**Finding the share of Ge replaced by Si that gives TiCoGe (P-62m) the wanted volume per atom**

At which share of Ge replaced by Si does the volume per atom of TiCoGe (P-62m) reach 13.204 Å³, within 0.040 Å³? We answer this with PBE calculations in VASP. The workflow accepts only 0, 33.3, 66.7 and 100 % as settings, so the answer has to come from this list.

The first run, at 33.3 %, gives 13.526 Å³.
The value is too high. With only one run we cannot tell the direction, so a second run at 100 % follows and gives 12.967 Å³.
The linear estimate from the last two runs points to about 72 %, so we run the nearest setting, 66.7 %, and get 13.221 Å³.
This meets the target of 13.204 Å³ within the tolerance, which ends the search after three runs.

The table gives the full list of runs in the order in which they were made.

| share replaced (%) | volume per atom (Å³) |
|---|---|
| 33.3 | 13.526 |
| 100 | 12.967 |
| 66.7 | 13.221 |